## Biaxial strain in the (001) plane needed for a chosen density in Ga4As2PN (I-4)

Goal: find the biaxial strain in the (001) plane that gives Ga4As2PN (I-4) a density of 5.34 g/cm³, to within 0.01 g/cm³. Each run is a PBEsol calculation in VASP 6.6.1. We can only run the calculations at -1, 0, +1 and +2 %.

First run: 0 %, giving 5.29 g/cm³.

So far the result is too low. We know that stretching a crystal usually lowers its density. This points to -1 %, which gives 5.34 g/cm³.

The result meets the tolerance. We stop here.